### Worked example: choosing from crystals that contain cerium by maximum zone-centre phonon frequency without LO shift

Which of 11 crystals that contain cerium has a maximum zone-centre phonon frequency without LO shift of 591.1 cm⁻¹, to within 20.0 cm⁻¹? The maximum zone-centre phonon frequency without LO shift is calculated with SevenNet-l3i5 in SevenNet 0.13.0, one candidate at a time. Earlier calculations have provided the volume per atom for every candidate. These are collected in the following table.

```
candidate          volume per atom (Å³)
Ce2SnO6 (P-3m1)                  12.924
LaCeTa2Se2 (P4mm)                26.099
CeGa2Ir2 (I4/mmm)                18.526
SrCePdO4 (I4mm)                  14.777
KCeIrO4 (I4mm)                   14.014
BaCeO2F2 (R3m)                   16.971
LaCeTa2Te2 (P4mm)                29.616
CeAl4 (I4/mmm)                   20.350
Ce2LuScO6 (P3m1)                 13.999
CeNi2SiGe (I4mm)                 16.081
LaCeTa2S2 (P4mm)                 23.964
```

For crystals that contain cerium, earlier results indicate that the maximum zone-centre phonon frequency without LO shift is mostly lower where the volume per atom is larger. We let this steer the search.

The search opens with CeAl4, which gives 401.2 cm⁻¹. The target has not been reached, and so the next choice is KCeIrO4, with a smaller volume per atom (14.014 Å³). This gives 590.0 cm⁻¹. So this is the crystal we were seeking, and no further candidates need be examined.